Which of 8 crystals that contain magnesium has a volume per atom of 27.6 Å³, within 0.6 Å³? We calculate the volume per atom one candidate at a time with OFR2 in VASP 6.6.1. Each candidate's mean atomic mass, known in advance, is given in the table.

```
candidate      structure  mean atomic mass (u)
MgZn2O3             P3m1                    34
Mg2Si       antifluorite                    26
MgPb2SeS2          P-3m1                    97
MgZr2Ti           P4/mmm                    64
MgSe           rock salt                    52
Mg2Zn2CdS5         I-4m2                    45
MgVN2           P6_3/mmc                    26
MgCdTe2               Cm                    98
```

Among crystals that contain magnesium, previous calculations indicate that those with a higher mean atomic mass tend to have a larger volume per atom. The search uses this trend.

The search begins with MgVN2. Its calculated volume per atom is 9.0 Å³.

Since the value lies below the target, we choose MgCdTe2, a crystal with a higher mean atomic mass (98 u). It returns 33.5 Å³.

This is too high, so a crystal with a lower mean atomic mass follows: MgZr2Ti, with 64 u. It gives 21.1 Å³.

Too low: the next candidate needs a higher mean atomic mass. MgPb2SeS2, at 97 u, yields 23.8 Å³.

Outcome of the search: no match. The guiding rule and the data so far call for a mean atomic mass between 97 u and 98 u. No untried candidate lies in this window. Across four runs, the closest value, 23.8 Å³, was obtained for MgPb2SeS2.